To find the biaxial strain in the (0001) plane that brings the mean nearest-neighbour distance of GeSnSe2 (R-3m) to 2.8449 Å (within 0.0009 Å), I ran a series of PET-OMAD-S calculations in UPET. Runs are only possible at -1, -0.5, 0, +0.5 and +1 %, so I'll stick to those.

My first run was at -0.5 %, which gives 2.8337 Å. The result so far is too low, and stretching a crystal usually moves its atoms apart. That points to +0.5 %, and the run there gave 2.8428 Å. The last step helped but wasn't enough, so I went further to +1 %, which comes out at 2.8475 Å. So the search ends without a match. The neighbours +0.5 % and +1 % straddle 2.8449 Å, and neither is close enough. I would report +0.5 %, which gave 2.8428 Å, and note that a linear estimate places the target near +0.72 %.